Adjustment of pressure to set the lattice parameter c of HfTiNb2O8 (Pm)

The aim was to find the pressure at which the lattice parameter c of HfTiNb2O8 (Pm) reached 9.523 Å, within 0.007 Å. This was answered with r2SCAN calculations in VASP. No runs were possible between or beyond the listed settings, which were 0, 2, 4 and 8 GPa.

The run at 0 GPa came first and gave 9.586 Å. The result up to this point was too high, and pressure usually shortens the lattice parameters. The search therefore went on with 2 GPa, which gave 9.556 Å. From the last two runs, a linear estimate pointed to about 4.2 GPa. At 4 GPa, the nearest setting available, the result was 9.526 Å. The result fell within the tolerance, and no further runs were needed.